This search uses EAM in LAMMPS 22 Jul 2025 to find the share of Ni replaced by Pd at which FeNi2Pt (Cmmm) reaches a lattice parameter b of 7.34 Å within 0.01 Å. Runs were not possible at arbitrary settings. We could use 0, 6.25, 12.5 and 25 % and no others.

To start, we try 12.5 %, which gives 7.14 Å.

The value is too low so far. Since one result says nothing about the direction, we try a second setting, 0 %, and obtain 7.05 Å.

Since the result moved further from the target, we switch to the other side and run at 25 %, which yields 7.34 Å.

That is close enough to the target of 7.34 Å, and no further runs were needed. In total the search took three runs.